### Finding the pressure that gives Nb (bcc) the lattice parameter a we want

The question was at which pressure the lattice parameter a of Nb (bcc) reaches 3.2732 Å, within 0.0020 Å. I answered it with PBE calculations in VASP. The setup allows runs at 0, 1.5, 3 and 6 GPa, but not at any other setting.

I started at 0 GPa, which gave 3.3092 Å.

With the current value too high, and given that pressure usually shortens the lattice parameters, the sensible next step was 1.5 GPa. It produced 3.2999 Å.

From a linear estimate through the last two runs, the target should be at about 5.8 GPa. At 6 GPa, the nearest available setting, the result was 3.2736 Å.

That was close enough, so the search ended after three runs.